For Ga6As5P (Cm), the share of Ga replaced by In giving a mean nearest-neighbour distance of 2.5106 Å within 0.0100 Å is located with r2SCAN calculations in VASP 6.6.1. The settings available for runs are limited to 0, 16.7, 50, 83.3 and 100 %.

Starting at 0 %, the result is 2.4143 Å. The opening run at the outermost setting gave too low a value. The search was accordingly continued on the only side left, with 50 %, for which 2.4797 Å was obtained.

From a straight line through the last two results, the target is expected at about 74 %. The run at 83.3 %, the nearest possible, gives 2.5364 Å. The search ends without a match. The results for 50 % and 83.3 %, which are adjacent settings, bracket 2.5106 Å, yet both fall outside the tolerance. 83.3 % comes closest, at 2.5364 Å. Linear interpolation places the target at roughly 68 %.